Screening crystals that contain boron for a target mean nearest-neighbour distance

To find which of 10 crystals that contain boron reaches a mean nearest-neighbour distance of 2.159 Å within 0.020 Å, candidates are calculated in turn with rVV10 in VASP.

The table below gives the known mean atomic mass of every candidate.

| candidate | structure | mean atomic mass (u) |
|---|---|---|
| GaBAs2 | P-6m2 | 57.6 |
| AlB2SbN2 | Cm | 33.1 |
| FeCoNi2B2 | Fmm2 | 42.3 |
| AlB2AsN2 | Cm | 25.3 |
| GaB2Sb3 | Imm2 | 76.1 |
| AlBTeC | P3m1 | 44.4 |
| GaB2As3 | Imm2 | 52.7 |
| BN | wurtzite | 12.4 |
| BN | WC type | 12.4 |
| AlBP2 | P-6m2 | 24.9 |

In earlier results for crystals that contain boron, candidates with a higher mean atomic mass have mostly had a larger mean nearest-neighbour distance. This is used here to narrow the choice.

We begin with AlB2AsN2, for which the calculation gives 1.619 Å. The value is below the target. The next candidate therefore has a higher mean atomic mass: GaBAs2, at 57.6 u, gives 2.212 Å. A straight line through the last two results puts the target at a mean atomic mass of about 54.7 u. Of the candidates left, GaB2As3 (52.7 u) comes nearest, and it gave 2.167 Å. This is the crystal the search was looking for, so no further candidates need to be checked.